## Setting the biaxial strain in the (0001) plane for a target volume per atom in W4TeSe7 (P3m1)

For W4TeSe7 (P3m1), the goal is a volume per atom of 20.70 Å³, with a tolerance of 0.10 Å³. The setting to vary is the biaxial strain in the (0001) plane, and each run is a PBE+D3(BJ) calculation in VASP. The available runs cover -3, -1.5, 0, +1.5 and +3 % and nothing in between.

We start at 0 % and obtain 20.38 Å³. It is known that stretching a crystal usually gives it more volume. With the current value too low, the search moves to +3 % and obtains 21.37 Å³. A straight line through the last two runs reaches the target at about +1.0 %. The nearest available setting is +1.5 %, which gives 20.87 Å³. The result for 0 % and the result for +1.5 % lie on either side of 20.70 Å³, and these two settings are neighbours, so nothing in between is available. Neither value is within the tolerance. The closest is 20.87 Å³, obtained with +1.5 %, and a straight line between the two results reaches the target at about +1.0 %.